# Finding the pressure that gives Zn5CdS6 (P3m1) the wanted mean nearest-neighbour distance

The question here is what pressure brings the mean nearest-neighbour distance of Zn5CdS6 (P3m1) to 2.336 Å, to within 0.001 Å. Calculations with Stillinger-Weber in LAMMPS answer it. The settings we could run are 0, 0.5, 1 and 1.5 GPa. Nothing in between was computed.

At 0.5 GPa the result is 2.343 Å.

The value so far is too high. Since pressure usually brings the atoms closer together, the next run goes to 1.5 GPa, which gives 2.335 Å. Close enough to the target of 2.336 Å. Done after two runs.